A target net spin moment per atom among crystals that contain arsenic

The candidates are 15 crystals that contain arsenic. The goal is a net spin moment per atom of 2.693 μB, within 0.100 μB. Each candidate is calculated separately with PBE+U in VASP 6.6.1. For each candidate, the volume per atom is already known from earlier calculations. The table shows these values.

```
candidate    structure  volume per atom (Å³)
Sr2CrAs2O9      P2_1/m                 14.40
Eu5Sn2As6         Pbam                 28.90
GdOs2As2        P4/nmm                 18.26
EuZnAs           P2_13                 25.70
Cd2FeAsO6       Cmc2_1                 13.93
MnAgAsO4           P-1                 14.22
GdIr4As6          C2/c                 19.22
MgFeAs2O7           C2                 12.49
Gd2NiAs2      P6_3/mmc                 21.52
VAs3O9              Cc                 16.55
Co2BiAsO6         Cmcm                 13.65
CsNi2As6O18         Cm                 17.22
GdPd6As4         P-6m2                 17.37
GdRh2As2        P4/nmm                 18.15
FeNi2As2O9          P1                 14.15
```

The choice of candidates is guided by earlier results for crystals that contain arsenic. In these, the net spin moment per atom is mostly larger when the volume per atom is larger.

1. EuZnAs is calculated first. It gives 2.487 μB.
2. The value falls short of the target. A crystal with a larger volume per atom is chosen next: Eu5Sn2As6, at 28.90 Å³. It gives 2.689 μB.

This is the crystal the search was looking for. It was found after two runs.